The exercise asked which of 16 films that contain carbon had a minimum direct gap of 2.5 eV, within 0.1 eV. The minimum direct gap was calculated with PBE in VASP, one candidate at a time. Earlier calculations had given the mean nearest-neighbour distance for every candidate. These values are collected in the following table.

```
candidate,crystal structure,film,mean nearest-neighbour distance (Å)
Si3GeSnC3(11-20),P3m1,8.5 Å,1.96
MgCO3(110),Pnma,9.4 Å,1.44
LiBC5(010),Amm2,7.6 Å,1.50
CaMgC4(010),Cm,5.5 Å,1.60
HfSiC2(11-20),P6_3mc,6.6 Å,1.92
Si4GeC(010),Cm,3.6 Å,1.99
MgC2(001),I4/mmm,5.6 Å,1.58
CaC2(001),Cmcm,9.5 Å,1.74
BaMgC2O6(11-20),R-3m,5.1 Å,1.50
Li2CN2(100),I4/mmm,3.7 Å,1.54
Al2CO(11-20),P-6m2,5.2 Å,1.94
MgSnTeC(11-20),R3m,7.8 Å,2.29
Ca4TeCI2(010),C2/m,10.4 Å,2.69
Si5SnC6(10-10),P31m,9.5 Å,1.86
CaBe2CS(11-20),P3m1,5.1 Å,1.94
Al4C3(11-20),R-3m,6.7 Å,1.96
```

Among films that contain carbon, earlier results showed that the minimum direct gap was mostly smaller where the mean nearest-neighbour distance was larger. The search followed this trend.

1. A first run was made for MgC2(001), giving 3.4 eV.
2. Being too high, the result led to the choice of Si5SnC6(10-10), a crystal with a larger mean nearest-neighbour distance of 1.86 Å, which yielded 2.2 eV.
3. Treating the last two results as lying on a straight line suggested a mean nearest-neighbour distance of about 1.79 Å, so CaC2(001), with 1.74 Å, was calculated next, yielding 0.8 eV.
4. For CaC2(001), the result went the wrong way despite the rule of thumb. Clearly mean nearest-neighbour distance was not all that mattered, and the search continued. Since the value was below the target, the search moved to a smaller mean nearest-neighbour distance with CaMgC4(010), at 1.60 Å, which gave 2.5 eV.

The value was close enough to 2.5 eV, and the search stopped with this crystal.